This search looked among 12 crystals that contain phosphorus for one with a minimum direct gap of 3.99 eV, within 0.10 eV. Candidates were calculated one after another using PBE in CP2K. The table below lists the mean nearest-neighbour distance of the candidates, taken from earlier calculations.

```
candidate   structure  mean nearest-neighbour distance (Å)
AlB2P3          I-4m2                                 2.07
Li4PCl           R-3m                                 2.46
Sn3PO4F3           R3                                 1.88
AlPO4          P6_3mc                                 1.57
PtSi3P2            P1                                 2.30
SrCd2P2         P-3m1                                 2.77
YPS4              I-4                                 2.18
Si3GeP4SeO         P1                                 2.10
Al2PN          Pmc2_1                                 2.04
AlIn3P4         P-43m                                 2.47
Li2P3            C2/m                                 2.30
Ga3AsP2         I-4m2                                 2.41
```

The choice of the next candidate was guided by earlier results for crystals that contain phosphorus: in these, a larger mean nearest-neighbour distance was mostly found together with a smaller minimum direct gap.

The search started from Al2PN, which gave 0.73 eV. This was too low, so a crystal with a smaller mean nearest-neighbour distance came next: AlPO4, with a mean nearest-neighbour distance of 1.57 Å. It gave 5.30 eV. The result was above the target, and the next candidate was chosen with a larger mean nearest-neighbour distance. This was Sn3PO4F3 (1.88 Å), which gave 4.03 eV. The value was within the tolerance, so this crystal was taken as the result of the search.